Finding the biaxial strain in the (0001) plane that gives SiSn3Se8 (P-3m1) a chosen mean nearest-neighbour distance

For SiSn3Se8 (P-3m1), we look for the biaxial strain in the (0001) plane that gives a mean nearest-neighbour distance of 2.6301 Å, to within 0.0010 Å. Each run is a PET-MAD-S 1.6+D3(BJ) calculation in UPET 0.3.1. The choice is restricted to -2.25, -1.5, -0.75 and 0 %, since these are the only settings at which a run can be made.

Starting at -0.75 %, we find 2.6458 Å.

So far the value is too high. Physics gives a clear hint here: stretching a crystal usually moves its atoms apart. Following that hint, we move to -1.5 % and obtain 2.6381 Å.

A linear estimate from the last two runs puts the target near -2.28 %. The nearest setting we can use is -2.25 %, and it gives 2.6303 Å.

This is within the tolerance, and the search ends here after three runs.